Here I determine the share of Sc replaced by Al at which ScN (rock salt) reaches a band gap of 0.525 eV, within 0.060 eV, by calculation with PBE in SIESTA. The geometries come from a prior relaxation with PBEsol. Runs are only possible at 0, 25, 50, 75 and 100 %.

Starting at 25 %, I get 0.349 eV. The value is below the target. To learn which direction raises it, I run a second point at 75 % and get 2.008 eV.

With the target between the values at 25 % and 75 %, I go to 50 % and find 0.661 eV. Since 25 % and 50 % are adjacent settings whose results straddle the target of 0.525 eV, and both fall outside the tolerance, no setting succeeds. I report 50 % as the closest, with 0.661 eV, and an interpolated estimate of about 39 %.

Here is the full list of runs, kept in the order I ran them.

| share replaced (%) | band gap (eV) |
|---|---|
| 25 | 0.349 |
| 75 | 2.008 |
| 50 | 0.661 |